Locating a wanted longitudinal speed of sound among crystals of space group Pc

To find a longitudinal speed of sound of 4.69 km/s, within 0.09 km/s, among 8 crystals of space group Pc, we evaluate the candidates one at a time with MACE-MPA-0 in MACE 0.3.16. The table below collects the mean nearest-neighbour distance of every candidate, taken from earlier calculations.

| candidate | mean nearest-neighbour distance (Å) |
|---|---|
| Cd2GeSnAsP3 | 2.4650 |
| ZrHf3Si4 | 2.5662 |
| Zn2SiSnN4 | 1.9049 |
| HfWO4 | 2.0986 |
| Fe2SbAsS2 | 2.2769 |
| HfVS4 | 2.4371 |
| HfVO4 | 1.9424 |
| HfVSe4 | 2.5855 |

The choice follows a trend from earlier results for crystals of space group Pc: those with a larger mean nearest-neighbour distance mostly have a lower longitudinal speed of sound.

1. A calculation for Fe2SbAsS2, the first candidate, yields 6.11 km/s.
2. The value lies above the target, and HfVSe4, with a larger mean nearest-neighbour distance of 2.5855 Å, comes next. The calculation yields 3.21 km/s.
3. From the last two results, a linear estimate places the target at a mean nearest-neighbour distance of about 2.4280 Å. We choose HfVS4, whose mean nearest-neighbour distance of 2.4371 Å is nearest, and obtain 3.94 km/s.

This search ends without success. Judging by the guiding rule and the results to date, the wanted crystal should show a mean nearest-neighbour distance from 2.2769 Å to 2.4371 Å. The candidates not yet tried all lie outside that interval. The closest value comes from HfVS4: 3.94 km/s.